We search 9 films that contain tungsten for a density of states near the Fermi level of 0.541 states/eV per atom, allowing 0.030 states/eV per atom either way. One candidate at a time, the density of states near the Fermi level is calculated with PBEsol in GPAW 26.7.0. Earlier calculations give us a starting point: the mean nearest-neighbour distance of each candidate, shown in the table below.

| candidate | crystal structure | film | mean nearest-neighbour distance (Å) |
|---|---|---|---|
| ReW2Mo4(0001) | – | 13 Å, Re at the surface | 2.60 |
| WP(100) | Pnma | 8.5 Å | 2.43 |
| WMo2(001) | I4/mmm | 9.4 Å | 2.64 |
| InW(110) | – | 9 Å, In at the surface | 2.71 |
| Ta4WC5(010) | Immm | 4.4 Å | 2.14 |
| WAs2(100) | C2/m | 7.9 Å | 2.56 |
| W2MoSi5Ge(010) | Cm | 4.6 Å | 2.51 |
| VW(010) | Cmmm | 4.4 Å | 2.53 |
| NbW(100) | Cmmm | 9.6 Å | 2.69 |

Earlier results show that, for films that contain tungsten, the density of states near the Fermi level is mostly higher where the mean nearest-neighbour distance is larger. This is the rule we use to pick candidates.

The search opens with InW(110), whose calculated density of states near the Fermi level is 0.821 states/eV per atom. That is too high, so next we take a crystal with a smaller mean nearest-neighbour distance: WAs2(100), whose mean nearest-neighbour distance is 2.56 Å. It gives 0.638 states/eV per atom. Drawing a straight line through the last two results, we expect the target near a mean nearest-neighbour distance of 2.48 Å. The closest remaining candidate is W2MoSi5Ge(010), at 2.51 Å, which gives 0.539 states/eV per atom. This crystal matches the target of 0.541 states/eV per atom, so the search ends after three runs.